Here is a search problem. For Zr2HfTi3N6 (Cm), at which share of N replaced by S does the distance to the site's neighbours come to 2.420 Å within 0.001 Å? The runs use PET-MAD-S 1.6 in UPET. For this exercise, a calculation can be done at 0, 4.17, 8.33 and 16.67 %, but not in between or beyond these values.

We start at 0 %. The result is 2.210 Å.

We began at one end of the range and got a value below the target. The search can only continue in one direction now. Trying 4.17 % gives 2.417 Å.

Since the last change went the right way but not far enough, the next setting is 16.67 %. It gives 2.490 Å.

Since the target falls between the runs at 4.17 % and 16.67 %, the next setting is 8.33 %, in between. The result is 2.420 Å.

We are done. At 8.33 % the result is 2.420 Å, close enough to the target of 2.420 Å, after four runs in total.